Using VASP with PBE, runs at several values of the pressure are made until the mean nearest-neighbour distance of Si (diamond) is within 0.001 Å of 2.359 Å. Runs are available only at the following settings: 0, 0.5, 1 and 1.5 GPa.

A first run at 0 GPa yields 2.368 Å. Going to 1 GPa is the natural next step, because the value is too high and pressure usually brings the atoms closer together. The run at 1 GPa gives 2.359 Å. That is within the tolerance, so the search ends here.